Here I determine the number of layers at which HfS2 (CdI2 type) reaches an electron affinity of 5.181 eV, within 0.005 eV, by calculation with PBE+D3(BJ) in VASP 6.6.1. Runs are only possible at 1, 2, 3 and 4 layers.

A first run at 4 layers yields 5.224 eV.

Starting from the extreme setting gave a value that is too high, so I move inward to 2 layers. The result is 5.178 eV. I am now within the tolerance of the target and stop after two runs.